Control of mean nearest-neighbour distance in LuTaO4 (P-4m2) by pressure

At what pressure does the mean nearest-neighbour distance of LuTaO4 (P-4m2) reach 2.0663 Å, within 0.0005 Å? Calculations with PBEsol in VASP 6.6.1 are used to answer this. Calculations are available only at 0, 5, 10 and 15 GPa.

The search begins at 5 GPa, with a result of 2.0697 Å.

The value so far is too high. Since pressure usually brings the atoms closer together, the next setting is 15 GPa, which gives 2.0640 Å.

A straight line through the two latest runs meets the target at roughly 11.0 GPa. The next run is therefore at 10 GPa, the nearest available setting, giving 2.0663 Å.

This meets the target of 2.0663 Å within the tolerance, and no further runs are needed.